### Finding the shear strain between [11-20] and [0001] that gives Al3As2P (P3m1) the minimum direct gap we want

Which shear strain between [11-20] and [0001] gives Al3As2P (P3m1) a minimum direct gap of 2.603 eV, to within 0.006 eV? We find out by calculating with G0W0@PBE in ABINIT 10.8.3. The geometry comes from another method: we relax each crystal structure with PBE before computing anything else. Here the calculations cover 0, +1.5, +3 and +4.5 % and no other settings.

At 0 %, our first calculation gives 2.663 eV.

Starting at an end of the range, we get a value that is too high. That leaves one direction to search in. +3 % comes next and gives 2.601 eV.

We are within the tolerance now, so we can stop. In total it takes two runs.